At what pressure does the lattice parameter c of SrCaTiSnO6 (Pmmm) reach 5.535 Å within 0.004 Å? Runs with PET-OMAD-S+D3(BJ) in UPET settle this. Calculations are available only at 0, 2.5, 5, 7.5 and 10 GPa, so the answer must be chosen from these settings.

The first run, at 0 GPa, gives 5.559 Å. Because pressure usually shortens the lattice parameters, a value that is too high calls for a move to 2.5 GPa. That setting gives 5.535 Å. The result is within the tolerance, which ends the search after two runs.